Locating the pressure at which KNaTa2O6 (Amm2) attains a given maximum zone-centre phonon frequency without LO shift

At what pressure does the maximum zone-centre phonon frequency without LO shift of KNaTa2O6 (Amm2) reach 944.32 cm⁻¹, within 4.00 cm⁻¹? We answer this with PBEsol calculations in VASP. Runs are limited to 0, 2.5, 5, 7.5 and 10 GPa, and no intermediate settings are available.

At 0 GPa, the starting point, the result is 874.64 cm⁻¹. A value that is too low at the outermost setting leaves only one direction for the search. The next run therefore used 2.5 GPa, and the value obtained was 893.37 cm⁻¹. The last two results define a straight line that meets the target at about 9.3 GPa. At 10 GPa, the nearest setting available, the value is 945.49 cm⁻¹. This lies within the tolerance, and the search is complete after three runs in total.